# Exercise: tuning the product of resistivity and mean free path of HfTe2 (CdI2 type) through the pressure

Problem: at which pressure does the product of resistivity and mean free path of HfTe2 (CdI2 type) reach 20.2 ×10⁻¹⁶ Ω m², within 0.5 ×10⁻¹⁶ Ω m²? We answer this with calculations using PBE+D3(BJ) in VASP. Runs are possible only at the settings 0, 2, 4, 6 and 8 GPa.

At 6 GPa, the calculation gives 21.7 ×10⁻¹⁶ Ω m². The value exceeds the target. We do not yet know the direction of change, so a second run is made at 2 GPa. The result is 27.1 ×10⁻¹⁶ Ω m². From the last two points, a straight line predicts the target at roughly 7.1 GPa. We choose 8 GPa, which is closest. The result is 20.4 ×10⁻¹⁶ Ω m². This is within the tolerance. The search ends here.